The task is to find, among 14 crystals of space group Cmmm, one whose Fermi velocity equals 10.10 ×10⁵ m/s to within 0.30 ×10⁵ m/s. Candidates are calculated one after another with PBEsol, using VASP. Earlier calculations provide the mean nearest-neighbour distance of each candidate, as listed below.

<table>
<tr><th>candidate</th><th>mean nearest-neighbour distance (Å)</th></tr>
<tr><td>Ti2SnO</td><td>2.193</td></tr>
<tr><td>CaGe2</td><td>2.657</td></tr>
<tr><td>TiNbAl2</td><td>2.793</td></tr>
<tr><td>AlGe</td><td>2.819</td></tr>
<tr><td>FeCoNi2</td><td>2.441</td></tr>
<tr><td>CuPd3</td><td>2.679</td></tr>
<tr><td>VW</td><td>2.621</td></tr>
<tr><td>TaMn</td><td>2.537</td></tr>
<tr><td>AgRu3</td><td>2.696</td></tr>
<tr><td>MgAl3</td><td>2.905</td></tr>
<tr><td>Fe2CoNi</td><td>2.473</td></tr>
<tr><td>TaCo2Mo</td><td>2.624</td></tr>
<tr><td>HfTiSi2</td><td>2.631</td></tr>
<tr><td>AuPt3</td><td>2.789</td></tr>
</table>

Previous results for crystals of space group Cmmm reveal that the mean nearest-neighbour distance and the Fermi velocity tend to rise together, those with a larger mean nearest-neighbour distance mostly having a higher Fermi velocity. This helps to narrow the search.

Beginning with TiNbAl2, the Fermi velocity is found to be 4.22 ×10⁵ m/s. The last result lies below the target, which points to a crystal with a larger mean nearest-neighbour distance. MgAl3, at 2.905 Å, produces 9.97 ×10⁵ m/s. With this value close to 10.10 ×10⁵ m/s, the search has found its crystal after two runs.